**A target net spin moment per atom among crystals that contain chromium**

Which of 9 crystals that contain chromium has a net spin moment per atom of 0.748 μB, within 0.020 μB? The net spin moment per atom is calculated for one candidate at a time with WC in SIESTA 5.4.2. Before these calculations, the structures were relaxed with PBEsol. Known densities of states near the Fermi level from earlier calculations, one per candidate:

\begin{tabular}{lrr}
\hline
candidate & structure & DOS within 0.2 eV of the Fermi level (states/eV per atom) \\
\hline
Ti4CrAlN2 & P-6m2 & 0.6 \\
ZrTiCr2N4 & P2/m & 0.2 \\
CrNiSe2 & P-3m1 & 0.6 \\
CrCoGe & P6\_3/mmc & 0.9 \\
CrCdSe2 & R3m & 0.5 \\
Ba2VCrS6 & P-3m1 & 0.4 \\
MnCrB8 & P2/m & 0.2 \\
Cr2NiS4 & C2/m & 0.5 \\
CrAlCo2 & Heusler & 1.0 \\
\hline
\end{tabular}

In earlier results on crystals that contain chromium, the net spin moment per atom was mostly larger for those with a higher density of states near the Fermi level. This trend guides the choice. For ZrTiCr2N4, the first candidate, the calculated net spin moment per atom is 0.513 μB. To raise the value, the next choice has a higher density of states near the Fermi level: Ba2VCrS6, with 0.4 states/eV per atom, giving 0.256 μB. Ba2VCrS6 goes against the rule of thumb, since its result lies further from the target. The density of states near the Fermi level alone does not decide the outcome. Since the value falls short of the target, we pick CrCoGe, with a higher density of states near the Fermi level of 0.9 states/eV per atom. Its result is 0.736 μB. The result meets the target, so this crystal ends the search.